Our question concerns Si (P6_3/mmc): which biaxial strain in the (11-20) plane yields a mean nearest-neighbour distance of 2.2856 Å within 0.0020 Å? We proceed by running LDA calculations in ABINIT 10.8.3. Since calculations could be done at -3.6, -2.4, -1.2 and 0 % only, the question must be answered among these values.

A first calculation at -2.4 % yields 2.2972 Å. At present the result is too high. We know that stretching a crystal usually moves its atoms apart, and this points towards -3.6 %. That setting gives 2.2854 Å. We have thus reached 2.2856 Å within the tolerance, and the search finishes here. For the record, interpolating between the runs gives about -3.58 % as the setting for exactly 2.2856 Å.